Screening crystals that contain strontium for a given elastic constant C12

The question is which of 10 crystals that contain strontium has an elastic constant C12 within 2.0 GPa of 39.6 GPa. SevenNet-l3i5 calculations in SevenNet are done for one candidate at a time. From earlier calculations, the mean nearest-neighbour distance of each candidate is known. The values are given in the following table.

| candidate | structure | mean nearest-neighbour distance (Å) |
|---|---|---|
| Sr2HfPbO6 | P4/mmm | 2.26 |
| SrHf2SnO6 | P4/mmm | 2.24 |
| Sr5AlHg4 | P4/mmm | 3.47 |
| Sr4Al3GaGe4 | P-6m2 | 2.81 |
| Sr2Cd5Ni5 | P-6m2 | 2.69 |
| Sr2Ti2O5 | P4/mmm | 2.14 |
| Sr2Cd5Ag5 | P-6m2 | 2.98 |
| SrCaFe2O6 | P4/mmm | 2.09 |
| Ba2SrHf3O9 | P-3m1 | 2.26 |
| SrTiO3 | cubic perovskite | 2.14 |

The choice was guided by earlier results for crystals that contain strontium, in which a larger mean nearest-neighbour distance mostly comes with a lower elastic constant C12. The first candidate is Sr2Cd5Ni5, with an elastic constant C12 of 43.0 GPa. Because the result is too high, Sr4Al3GaGe4 is calculated next, as its mean nearest-neighbour distance of 2.81 Å is larger. It gives 40.2 GPa. The result matches the target of 39.6 GPa, so this is the crystal sought. The search took two runs.